### Reaching a target minimum direct gap for Al2InN3 (P3m1) by adjusting the biaxial strain in the (0001) plane

Here is our question. At which biaxial strain in the (0001) plane does the minimum direct gap of Al2InN3 (P3m1) reach 1.197 eV, within 0.003 eV? We answer it with PBE+rVV10L calculations in VASP. The crystal structures were relaxed before these calculations. This was done with another method, PBEsol. Only the following settings can be chosen for a run: -3, -1.5, 0, +1.5 and +3 %.

We begin at 0 %. The first run gives 1.156 eV. The value falls short of the target. To learn which way to go, we need another point. At +3 % we obtain 1.204 eV. Runs at 0 % and +3 % enclose the target. The next setting, +1.5 %, sits between them. It yields 1.197 eV. This is within the tolerance. So the search stops here.